**Search over strain along [110] under uniaxial stress for a set volume per atom of SnO (P4/nmm)**

The task is to find the strain along [110] under uniaxial stress for which the volume per atom of SnO (P4/nmm) equals 16.51 Å³, allowing 0.03 Å³. Runs are done with LDA in CP2K. The available settings are -2.4, -1.2, 0, +1.2 and +2.4 %. No runs are possible between or beyond them.

Run 1, at +2.4 %, gives 16.94 Å³. 0 % next, because the value is too high and stretching a crystal usually gives it more volume. Result: 16.66 Å³. Drawing a straight line through the last two points puts the target near -1.3 %. The closest setting on offer is -1.2 %. Result: 16.52 Å³. That meets the target of 16.51 Å³ within tolerance. No further runs needed.